## Choice of biaxial strain in its plane for a set minimum direct gap of GeSe (single layer)

This entry seeks the biaxial strain in its plane at which GeSe (single layer) has a minimum direct gap of 0.998 eV. A deviation of 0.010 eV is accepted. The runs use PBE in FLEUR. The crystal structures had been relaxed beforehand with PBEsol. Only the settings -1, 0, +1 and +2 % are available for runs.

A first calculation at 0 % yields 0.923 eV.

This falls short of the target. A second setting is tried to see the trend. At −1 % the result is 0.826 eV.

A linear estimate from the last two runs puts the target near +0.8 %. The run is made at +1 %, the closest setting. The result is 0.998 eV.

The result matches the target of 0.998 eV within the tolerance. The search stops after three runs.